The task is to find the strain along [001] under uniaxial stress that brings the density of YPt (Pnma) to 10.71 g/cm³, within 0.01 g/cm³. Each run is an r2SCAN calculation in VASP. Runs are available only at -2.4, -1.2, 0, +1.2 and +2.4 %.

The search starts at +1.2 %, which gives 10.64 g/cm³. So far the value is too low. We know that stretching a crystal usually lowers its density. The search therefore moves to 0 %. The result is 10.68 g/cm³.

Fitting a straight line to the last two runs gives about −0.9 %. So the next run is at −1.2 %. It gives 10.71 g/cm³. The result is close enough to 10.71 g/cm³. The search is complete after three runs.